Tuning the band gap of SrTe (rock salt) through the shear strain ε_xy

Our task concerns SrTe (rock salt). We look for the shear strain ε_xy at which its band gap is 1.71 eV, within 0.01 eV. The calculations use PBE and run in the unnamed code. Keep in mind that only a few settings are available. They are 0, +0.29, +0.57, +0.86, +1.14, +1.43, +1.71 and +2 %.

Our starting point is 0 %. There the calculation gives 1.78 eV.
The first run sat at one end of the range of settings, and its result came out too high. That leaves settings on one side only. The next run, at +0.86 %, gives 1.74 eV.
Let us use a straight line through the last two results. It suggests about +1.50 %. The closest setting we can run is +1.43 %. The result there is 1.71 eV.
This is within the tolerance. So the search stops here.